The following question is considered: which of 15 crystals that contain aluminium has a Debye temperature of 562 K, within 20 K? The Debye temperature is obtained with PBEsol in VASP, one candidate after another. The mean atomic mass of each candidate is already known and is listed in the table below.

| candidate | mean atomic mass (u) |
|---|---|
| Sc2AlAg3O6 (C2/m) | 44.7 |
| Al3GaIr4 (Im-3m) | 114.9 |
| AlOs (CsCl type) | 108.6 |
| AlW (Cmmm) | 105.4 |
| Al4As3P (Pm-3m) | 45.5 |
| AlRu3Si2 (P-3m1) | 64.4 |
| AlCuIr (half-Heusler) | 94.2 |
| ScAl2GaN4 (Pm) | 28.1 |
| AlGaBP3 (P3m1) | 33.4 |
| TiAlFeCo (F-43m) | 47.4 |
| HfAlCu (half-Heusler) | 89.7 |
| Al2CuAu (P2/m) | 78.6 |
| Al3Sb2As (P3m1) | 66.6 |
| TiTaAlRu (P4mm) | 89.2 |
| Al2GaN3 (P3m1) | 27.6 |

In earlier results for crystals that contain aluminium, the Debye temperature mostly falls as the mean atomic mass rises, a higher mean atomic mass going with a lower Debye temperature. This trend guides the selection. The search begins with Al3Sb2As, and its Debye temperature is found to be 305 K. This result is too low, so a crystal with a lower mean atomic mass is taken next: Al2GaN3, with a mean atomic mass of 27.6 u. It gives 776 K. A linear estimate from the last two results puts the target at a mean atomic mass of about 45.3 u. The closest remaining candidate is Al4As3P (45.5 u), for which 351 K is obtained. A straight line through the last two results places the target at a mean atomic mass of about 36.6 u. Of the candidates left, AlGaBP3 comes nearest, with 33.4 u, and it gives 553 K. Since this value lies within the tolerance, the crystal is identified as the one that was sought, four runs having been made in all.